The task is to find, among 10 crystals of space group Cm that contain carbon, one with a bulk modulus of 74.11 GPa (within 8.00 GPa). Candidates are calculated one by one using PET-MAD-S 1.6 in UPET.

Here is the formation energy of each candidate, from earlier calculations.

```
candidate    formation energy (eV/atom)
Si3GeC2                          0.1266
Si2Ge3Sn2C                       0.4095
TaVCN                           -0.8895
TaW3C2N2                        -0.4863
Si4Ge4PbC                        0.2700
Hf2Nb3CN4                       -1.4045
Si3Ge3PbC                        0.2590
Ag3Te2C3SN3                      0.2965
Si9GeC4                          0.1782
Si6GeSnC8                       -0.0458
```

Among crystals of space group Cm that contain carbon, a higher formation energy has mostly gone with a lower bulk modulus in earlier results. That guides the choice here. For Si9GeC4, the first candidate, the calculation gives 132.96 GPa. Since the result is too high, we turn to Si2Ge3Sn2C, which has a higher formation energy (0.4095 eV/atom). It gives 72.79 GPa. That fits the target of 74.11 GPa. The crystal is found after two runs.